### Matching a target maximum zone-centre phonon frequency without LO shift within a set of crystals that contain phosphorus

A search is made among 13 crystals that contain phosphorus for a maximum zone-centre phonon frequency without LO shift of 373 cm⁻¹, within 10 cm⁻¹. One candidate at a time is calculated, with r2SCAN in the unnamed code.

Known mean nearest-neighbour distance of the candidates, from previous calculations:

```
candidate,mean nearest-neighbour distance (Å)
Al2In2BiP3 (Amm2),2.48
Ga4SbAsP2 (Cm),2.41
Ga5Sb3P2 (R3m),2.48
In5AsP4 (Imm2),2.56
Al3AsPN (P3m1),2.16
Cd2Ge2AsP3 (C2),2.41
YPO4 (I4_1/amd),1.67
AlTlAsP (Pmm2),2.47
In2PN (P3m1),2.27
Ga4P3N (P-4m2),2.23
Ga6SbP5 (P3m1),2.38
Cd2Sn2AsP3 (C2),2.55
Ga3BiP2 (P3m1),2.42
```

Among crystals that contain phosphorus, a larger mean nearest-neighbour distance has mostly gone with a lower maximum zone-centre phonon frequency without LO shift in earlier results. The choice is guided by this. Ga3BiP2 is calculated first. Its maximum zone-centre phonon frequency without LO shift comes out as 356 cm⁻¹. Below target, so the next candidate has a smaller mean nearest-neighbour distance: Ga4SbAsP2 at 2.41 Å, giving 353 cm⁻¹. The rule of thumb fails for Ga4SbAsP2: its result lies further from the target. The mean nearest-neighbour distance therefore does not decide alone. More candidates follow. Since the last value falls short of the target, a candidate with a smaller mean nearest-neighbour distance is chosen. Ga6SbP5 (2.38 Å) gives 378 cm⁻¹. This crystal matches the target, so the search is stopped. Total: three runs.